## Finding the strain along [100] under uniaxial stress that gives ScTaPb2S6 (C2/m) a target volume per atom

At which strain along [100] under uniaxial stress does the volume per atom of ScTaPb2S6 (C2/m) come to 23.195 Å³, within 0.005 Å³? Calculations with PET-OMat-S in UPET answer the question. Runs exist only at the following settings: -0.5, 0, +0.5 and +1 %.

Starting at 0 %, the calculation gives 23.163 Å³. The current value is too low, and stretching a crystal usually gives it more volume. The search therefore continues with +1 %, where it finds 23.227 Å³. The last two runs, joined by a straight line, point to about +0.50 %. The closest available setting, +0.5 %, gives 23.195 Å³. That matches the target of 23.195 Å³ within the tolerance, and the search ends after three runs.